**Crystals of space group P6_3mc that contain carbon screened for a target elastic constant C13**

This memo describes a search among 14 crystals of space group P6_3mc that contain carbon for a crystal whose elastic constant C13 is 49 GPa, within 4 GPa. Each candidate is calculated in turn with PET-OMat-S in UPET 0.3.1.

For each candidate, the formation energy has been calculated before. These values are collected in the table below.

| candidate | formation energy (eV/atom) |
|---|---|
| TaAlMoC | −0.3779 |
| TiAlWC | −0.5006 |
| RuBC | 0.2592 |
| GeSn2C | 0.6397 |
| TiGeC2 | 0.1991 |
| GePb2C | 0.9844 |
| MoSi2C3 | 0.1035 |
| TaCrAlC | −0.3246 |
| VSbC2 | 0.7913 |
| TiCrAlC | −0.4794 |
| VAlC2 | 0.1179 |
| TiNbC2 | −0.2452 |
| Ge3C | 0.5475 |
| GePbC2 | 1.0499 |

The selection is guided by a trend seen in earlier results for crystals of space group P6_3mc that contain carbon: a higher formation energy mostly comes with a lower elastic constant C13.

The first candidate is TiGeC2, and its elastic constant C13 comes out at 86 GPa.

This is too high, so the next candidate has a higher formation energy: VSbC2, whose formation energy is 0.7913 eV/atom. It gives 67 GPa.

That is too high. A candidate with a higher formation energy is needed, so GePbC2 (1.0499 eV/atom) comes next and gives 48 GPa.

The result lies within the tolerance, which makes this the crystal the search set out to find.